Problem: find one of 8 crystals that contain zirconium with a bulk modulus of 151.65 GPa, allowing 3.00 GPa. Calculations use PET-MAD-S 1.6 in UPET 0.3.1, one candidate at a time.

Values of formation energy for the candidates, known from earlier calculations, are given in the table.

```
candidate	structure	formation energy (eV/atom)
ZrTiN	Pmn2_1	-1.3955
ZrWS2	Pmm2	-0.8729
ZrHf5C2N4	C2/m	-1.7093
Zr3Ti3C2N4	Cm	-1.6665
ZrNbN2	Fd-3m	-1.5435
Zr2Hf2CN2	P2	-1.5063
Zr2Nb2Si3Ge	Pm	-0.7638
ZrTi2N3	P2/m	-1.9289
```

Among crystals that contain zirconium, a higher formation energy mostly goes with a lower bulk modulus, according to earlier results. The search uses this rule. A first calculation, for Zr3Ti3C2N4, yields a bulk modulus of 232.94 GPa. The result exceeds the target. We therefore choose Zr2Nb2Si3Ge, whose formation energy is higher (-0.7638 eV/atom), and obtain 151.79 GPa. This is the required crystal. The search took two runs.